Target: a strain normal to the plane of 0.768 % for La2MgIn9 (P-3m1), within 0.200 %. Setting varied: biaxial strain in the (0001) plane. Method: PBE in the unnamed plane-wave code. Values are available at -3, -1.5, +1.5 and +3 %. Other settings have no entries.

Run 1 is at +3 %. The result is −1.817 %. Because a crystal that is stretched in a plane usually gets thinner across it, a value that is too low calls for a move to +1.5 %. The run with +1.5 % gives −0.811 %. A straight line through the last two runs reaches the target at about −0.9 %. The nearest available setting is −1.5 %. It gives 0.777 %. The target is met within the tolerance. The search ends after three runs.